In search of the right biaxial strain in the (001) plane: the mean nearest-neighbour distance of FeNi (P4/mmm)

At which biaxial strain in the (001) plane does the mean nearest-neighbour distance of FeNi (P4/mmm) reach 2.4511 Å, within 0.0070 Å? Calculations with PET-OMat-S in UPET are used to answer this question. Within this study, a crystal can be computed at -4.5, -3, -1.5 and 0 % only.

At 0 %, the starting point, the calculation returns 2.5026 Å. It is well established that stretching a crystal usually moves its atoms apart. As the current result was too high, the setting −3 % was the sensible next choice, and it returned 2.4275 Å. A linear estimate from the two most recent results points to roughly −2.1 %. The closest setting that can be used is −1.5 %, and it yields 2.4650 Å. None of the available settings reproduces 2.4511 Å within the tolerance. The two adjacent settings −3 % and −1.5 % give results on either side of it. The closest is −1.5 %, at 2.4650 Å, while a straight line drawn between the two results crosses the target at approximately −2.1 %.

The runs described above are gathered here in a single table, arranged in the order of their execution.

| strain (%) | mean nearest-neighbour distance (Å) |
|---|---|
| 0 | 2.5026 |
| −3 | 2.4275 |
| −1.5 | 2.4650 |